At which share of Mg replaced by Cd does the formation energy of Mg5ZnO6 (C2/m) reach -1.820 eV/atom, within 0.070 eV/atom? Calculations with revPBE in SIESTA 5.4.2 answer this. Sampling is restricted to 0, 40, 60, 80 and 100 %, with nothing in between.

The search begins at 100 %, with a result of -0.998 eV/atom. Starting from an extreme setting gave a value that was too high. That leaves settings on one side only, and 80 % comes next, with a result of -1.250 eV/atom.

Following a straight line through the last two runs leads to about 35 %. At 40 %, nearest to that, the result is -1.783 eV/atom. This falls within the tolerance, so the search for -1.820 eV/atom ends with three runs.